Searching crystals of space group R-3m for the desired band gap

This section follows a search through 10 crystals of space group R-3m for a band gap of 0.9 eV, with a tolerance of 0.1 eV, where each candidate was calculated in turn with HSE03 in VASP. The calculations start from structures that had already been relaxed with PBE+D3(BJ).

Each candidate's mean atomic mass, available before the search, appears in the table below.

```
candidate,mean atomic mass (u)
Sb10Se3,112
Sb10Te3,123
Y2Se3,83
Bi2Se3,131
Sb2Te3,125
CdI2,122
Bi2Te3,160
CdCl2,61
Sb2TeSe2,106
CdBr2,91
```

For crystals of space group R-3m, previous results indicate that the band gap is mostly smaller when the mean atomic mass is higher, and the search made use of this.

1. The first candidate is Sb10Te3, whose band gap comes out as 0.0 eV.
2. To raise the value, the search moves to a lower mean atomic mass and takes Sb2TeSe2 (106 u), which gives 0.3 eV.
3. As the result falls short of the target, CdBr2, with a lower mean atomic mass of 91 u, is calculated next and gives 3.7 eV.

After three runs, the search closes without finding the crystal. The rule that guided it, applied to the values obtained, calls for a mean atomic mass from 91 u to 106 u, but no remaining candidate has a mean atomic mass in that range. The closest value came from Sb2TeSe2, which gave 0.3 eV.